A crystal with a chosen density from among crystals of space group C2/m

We search 16 crystals of space group C2/m for one with a density of 3.737 g/cm³ (to within 0.300 g/cm³), calculating candidates one by one with PET-OMat-S in UPET. The candidates and their known mean atomic mass are as follows.

| candidate | mean atomic mass (u) |
|---|---|
| FeCo2Ni3 | 58.30 |
| GaIn2Te3 | 113.69 |
| In2Ag2Au3Bi3 | 166.32 |
| LaFe2Ir2As12 | 90.24 |
| SiGe4PbN8 | 45.56 |
| TaNbVC3 | 60.14 |
| Hf3SiO8 | 57.63 |
| Ta3AlCo8 | 86.77 |
| CrAl8Mo | 36.38 |
| InSn | 116.76 |
| Na3In2CoO6 | 37.79 |
| Mg3Te2S | 60.03 |
| TaW3Si8 | 79.76 |
| CaHfMn4Si4 | 55.07 |
| Ca2VPtO6 | 42.22 |
| MgAs2O6 | 30.02 |

Earlier results for crystals of space group C2/m show that those with a higher mean atomic mass mostly have a higher density, which guides our choice among them. Starting with Ca2VPtO6, we obtain a density of 6.118 g/cm³. To bring the value down, the search moves to a lower mean atomic mass and takes MgAs2O6 (30.02 u), which gives 3.803 g/cm³. This crystal is the one we were looking for, and the search ends here after two runs.